Finding the strain along [010] under uniaxial stress that gives Zn3CdTeSe3 (Cm) a chosen minimum direct gap

This entry seeks the strain along [010] under uniaxial stress at which Zn3CdTeSe3 (Cm) has a minimum direct gap of 0.189 eV. A deviation of 0.020 eV is accepted. The runs use PW91 in GPAW 26.7.0. Relaxation of the structures was done separately, with PBEsol. Only the settings -3.6, -2.4, -1.2 and 0 % are available for runs.

Run one is at 0 %. It gives 0.382 eV. The opening run used the extreme setting at one end. Its value lay above the target. The remaining candidates all lie on one side of it. Of these, −2.4 % comes next. It yields 0.235 eV. A linear estimate from the last two runs puts the target near −3.2 %. The run is made at −3.6 %, the closest setting. The result is 0.146 eV. The results for −3.6 % and −2.4 % straddle 0.189 eV. The two settings are neighbours, so no setting lies between them. Neither result is close enough. The closest setting is −3.6 %, with a value of 0.146 eV. The target would be reached at about −3.0 % on a straight line.